This brief searches 14 silicon-doped crystals that contain oxygen for one whose maximum gap near the Fermi level is 1.3 eV, to within 0.1 eV. Each candidate is calculated in turn with r2SCAN, using VASP. The distance to the site's neighbours of each candidate is known from earlier calculations and is listed below.

```
candidate,crystal structure,defect,mean distance to neighbours (Å)
AlPO4,C222_1,"Si-doped, cell of 24 atoms",1.6239
SnO2,P4_2/mnm,"Si-doped, cell of 24 atoms",2.2204
GaPbBO4,Pnma,"Si-doped, cell of 28 atoms",1.8164
GaInO3,R3c,"Si-doped, cell of 40 atoms",1.8389
CdGeO3,R-3c,"Si-doped, cell of 40 atoms",1.8313
KNa2AsO4,I-42m,"Si-doped, cell of 32 atoms",1.6357
Li2GeO3,Cmc2_1,"Si-doped, cell of 36 atoms",1.6490
Sc2GaInO6,R3,"Si-doped, cell of 40 atoms",1.8412
Y2CN2O2,P6_3/mmc,"Si-doped, cell of 42 atoms",1.5721
ZnN2O6,Pa-3,"Si-doped, cell of 36 atoms",1.5559
AlBO3,R-3c,"Si-doped, cell of 40 atoms",1.6359
ScPO4,I4_1/amd,"Si-doped, cell of 36 atoms",1.6174
HfSnO4,Cmmm,"Si-doped, cell of 24 atoms",1.8543
La2O3,P-3m1,"Si-doped, cell of 30 atoms",2.9693
```

Among silicon-doped crystals that contain oxygen, a larger distance to the site's neighbours mostly goes with a smaller maximum gap near the Fermi level, according to earlier results. The search uses this to choose the next candidate.

We start with Si-doped Sc2GaInO6, which gives 3.6 eV. Too high. A larger distance to the site's neighbours should help, so Si-doped La2O3 (2.9693 Å) comes next and yields 0.9 eV. The value falls short of the target, so the next choice is Si-doped SnO2, whose distance to the site's neighbours is smaller at 2.2204 Å. Its result is 1.3 eV. This is the crystal that was sought, and no further candidates need to be checked.